**The bulk modulus of crystals that contain oxygen and the choice of a crystal**

We now seek, among 11 crystals that contain oxygen, a crystal with a bulk modulus of 76.34 GPa, allowing 3.00 GPa. The bulk modulus is obtained with PBEsol in GPAW 26.7.0 for one candidate after another.

We begin from the formation energy of the candidates, available from earlier calculations and listed below.

```
candidate                  formation energy (eV/atom)
KNaTaNbO6 (Pmmm)                               −2.636
ZnSiO3 (R-3c)                                  −1.925
TiSnPb2O6 (P4mm)                               −1.914
SrPbO3 (cubic perovskite)                      −1.683
NaPbO2 (P4/mmm)                                −1.196
Mg3CdO4 (P-43m)                                −2.210
Ba2NiWO6 (Fm-3m)                               −2.352
Mg2ZnCdO4 (P4/mmm)                             −1.889
AlInCu2O4 (C2/m)                               −1.565
Sr2CaPbO (P4/mmm)                              −1.537
YAgSO (Pmm2)                                   −1.676
```

The choice is guided by what earlier results show for crystals that contain oxygen: a higher formation energy usually comes with a lower bulk modulus. Starting with Sr2CaPbO, we find a bulk modulus of 49.39 GPa. The value falls short, so we pick Mg2ZnCdO4, whose formation energy is lower at −1.889 eV/atom. It yields 160.98 GPa. A straight line through the last two results puts the target at a formation energy of about −1.622 eV/atom. Of the remaining candidates, YAgSO comes nearest, at −1.676 eV/atom, and it gives 77.01 GPa. The result meets the target of 76.34 GPa within the tolerance, and this crystal is the one sought.